To find a minimum direct gap of 1.96 eV, within 0.04 eV, among 11 crystals that contain zirconium, we evaluate the candidates one at a time with r2SCAN in GPAW. The structures we use had previously been relaxed with a different method, r2SCAN+D3(BJ). For every candidate, the mean atomic mass is available beforehand and appears in the table below.

```
candidate	structure	mean atomic mass (u)
ZrSnSeS3	P3m1	64
ZrHf3S8	P-3m1	74
ZrSnSe4	P-3m1	88
ZrSnS4	P-3m1	56
ZrHfS4	C2/m	66
ZrCl4	P2/c	47
ZrSe2	CdI2 type	83
Zr2HfSe6	R-3	93
ZrSn3Se8	P-3m1	90
ZrSnS4	P3m1	56
ZrPt3S8	P-3m1	78
```

The search draws on a trend among crystals that contain zirconium: in earlier results, those with a higher mean atomic mass mostly show a smaller minimum direct gap.

The first candidate is ZrHfS4, and its minimum direct gap is 1.23 eV.

To raise the result, the next candidate is ZrSnS4 (P-3m1), whose mean atomic mass of 56 u is lower. It gives 1.95 eV.

This crystal is the one the search looks for, so the search ends.